**Which shear strain between [100] and [010] gives ZrTi3Si3Ge (Pm) the mean nearest-neighbour distance I wanted**

The question is at which shear strain between [100] and [010] the mean nearest-neighbour distance of ZrTi3Si3Ge (Pm) reaches 2.4911 Å, within 0.0010 Å. I answered it with PBEsol calculations in GPAW 26.7.0. Keep in mind that I can only compute at 0, +1.8, +3.6 and +5.4 %.

My first run was at 0 %, which gives 2.5137 Å. With the first run placed at one end of the range of settings and its result too high, all remaining candidates lie on a single side. Among them, +3.6 % comes next, and it gives 2.4986 Å.

Fitting a straight line to the last two points puts the target near +5.4 %, so I ran the closest available setting, +5.4 %, and got 2.4914 Å. That is within the tolerance, so I stopped there.